The share of Si replaced by Sn that gives Si3GeO8 (Immm) a chosen density

This entry finds the share of Si replaced by Sn at which the density of Si3GeO8 (Immm) reaches 4.735 g/cm³, within 0.090 g/cm³. Calculations with PBE in ABINIT 10.8.3 supply each value. Only the settings 0, 33.3, 66.7 and 100 % are available for this search.

At 100 %, the first calculation gives 6.516 g/cm³. The first result, from a setting at the end of the range, lies above the target. The remaining settings all lie on one side, and the search picks 66.7 % from them. This run returns 6.027 g/cm³. The step went the right way and stopped short, so the run at 33.3 %, further along, follows and gives 5.465 g/cm³.

Continuing the same way, the search tries 0 %, which yields 4.688 g/cm³. This lies within the tolerance, so the search stops here. Exactly 4.735 g/cm³ would follow at about 2.0 %, by interpolation between the runs.

All runs appear below in the sequence in which they were carried out.

```
share replaced (%)	density (g/cm³)
100	6.516
66.7	6.027
33.3	5.465
0	4.688
```